The target is a volume per atom of 11.74 Å³, with a tolerance of 0.80 Å³, and the candidates are 9 crystals with the rock-salt structure. Their volume per atom is calculated individually with PBE+TS in VASP 6.6.1. For all candidates the mean atomic mass is available in advance. It is listed below.

| candidate | mean atomic mass (u) |
|---|---|
| SnTe | 123.16 |
| PbSe | 143.09 |
| ZrN | 52.62 |
| BaS | 84.70 |
| HfC | 95.25 |
| AlCl | 31.22 |
| FeO | 35.92 |
| InTe | 121.21 |
| CdO | 64.20 |

Earlier results for crystals with the rock-salt structure show that those with a higher mean atomic mass mostly have a larger volume per atom. This guides the choice of the next candidate. The first candidate is FeO, whose volume per atom comes out as 9.72 Å³. Being below the target, the result points to a crystal with a higher mean atomic mass. For ZrN, with 52.62 u, the calculation gives 11.75 Å³. This is the crystal that was looked for, and the search stops here.